The aim was to find which of 9 films with (100) faces had an ionisation energy of 5.351 eV, within 0.070 eV. The ionisation energy was calculated for one candidate at a time with revPBE in GPAW. The structures used here came from an earlier relaxation with PBEsol.

Values of the band gap from earlier calculations are given below for all candidates.

```
candidate        crystal structure                   film  band gap (eV)
AlGaS3(100)                   C2/m                 22.7 Å           0.95
SiO2(100)                   rutile                 14.7 Å           4.69
HfO2(100)                        –  7 Å, O at the surface           3.63
GaIn2AsP2(100)                Imm2                  8.2 Å           1.24
LaBiSe2O(100)               P4/nmm                  8.2 Å           0.81
SrBrF(100)                  P4/nmm                  6.3 Å           3.87
Si3GeSn2(100)                 Imm2        8.2 Å, H-capped           0.95
BaSrTiO4(100)                 I4mm                  9.8 Å           1.76
Li3Al2GaO6(100)               C2/m                  8.7 Å           2.51
```

The candidates were ordered using earlier results for films with (100) faces: in those, a larger band gap mostly meant a higher ionisation energy. The first candidate was Si3GeSn2(100), with an ionisation energy of 4.453 eV. The value was below the target. A larger band gap was needed, and BaSrTiO4(100), at 1.76 eV, gave 3.556 eV. With BaSrTiO4(100), the result moved away from the target despite its band gap. The rule of thumb did not hold here, and the search went on. Since the value fell short of the target, SrBrF(100), with its larger band gap of 3.87 eV, was taken next, giving 5.382 eV. The crystal sought had been found, after three runs.